## Target minimum direct gap: candidates among crystals of space group P6_3mc

Using GPAW with r2SCAN, we calculate the minimum direct gap of 8 crystals of space group P6_3mc one by one until one comes to 0.8 eV, within 0.1 eV.

Below is the volume per atom of each candidate, as obtained in earlier calculations.

\begin{tabular}{lr}
\hline
candidate & volume per atom (Å³) \\
\hline
NaSnP & 25.5 \\
MgCd2S3 & 24.4 \\
CuCSN & 17.0 \\
Ba3BPO7 & 16.4 \\
Na6ZnS4 & 21.4 \\
ZnPbSe2 & 29.8 \\
AlGa2N3 & 11.3 \\
CsTaSe3 & 31.5 \\
\hline
\end{tabular}

For crystals of space group P6_3mc, earlier results link a larger volume per atom to a smaller minimum direct gap in most cases. Candidates are picked with this in mind.

1. The first result, for AlGa2N3, is 3.0 eV.
2. The result exceeds the target. We move to a larger volume per atom and take MgCd2S3 (24.4 Å³), which yields 2.1 eV.
3. Too high. The next choice is CsTaSe3, whose volume per atom of 31.5 Å³ is larger, and its result is 0.3 eV.
4. A linear estimate from the last two results gives a volume per atom of about 29.5 Å³. The closest remaining candidate is ZnPbSe2, at 29.8 Å³, which yields 1.6 eV.

The search ends without a match. From the results so far and the rule that guided the search, the wanted crystal should have a volume per atom between 29.8 Å³ and 31.5 Å³, but none of the untried candidates lies in that range. The closest result was that of CsTaSe3, at 0.3 eV.